Which share of I replaced by F gives RbI (rock salt) a transverse speed of sound of 1.54 km/s, within 0.07 km/s? Runs with PET-OMAD-S in UPET 0.3.1 are used to find it. Runs are available only at 0, 25, 75 and 100 %.

The first setting is 100 %. It gives 1.95 km/s. The starting setting was the most extreme one available. Its value exceeded the target. Settings on the far side do not exist, so the search moved the other way. With 75 %, the value is 1.70 km/s. The result is closer but not yet there. A run further on, at 25 %, gives 1.36 km/s. The result for 25 % lies on one side of 1.54 km/s, and the result for 75 % lies on the other. No setting lies between 25 % and 75 %. Neither result is close enough. The nearer result belongs to 75 % and is 1.70 km/s. A linear estimate for the target setting is about 51 %.